The task: find the biaxial strain in its plane that gives BiSbS3 (single layer) a minimum direct gap of 1.087 eV, within 0.006 eV. We calculate with PBEsol+D3(BJ) in GPAW 26.7.0. Our data set gives results at 0, +1.5, +3 and +6 % only.

The first run, at 0 %, gives 1.137 eV. The first run used a setting at one end of the range and gave a value that is too high. Only settings on one side remain. The next run therefore uses +3 %, which gives 1.083 eV. The result is within the tolerance, so no further run is needed. To hit 1.087 eV exactly, the setting would be about +2.78 %, by interpolation between the runs.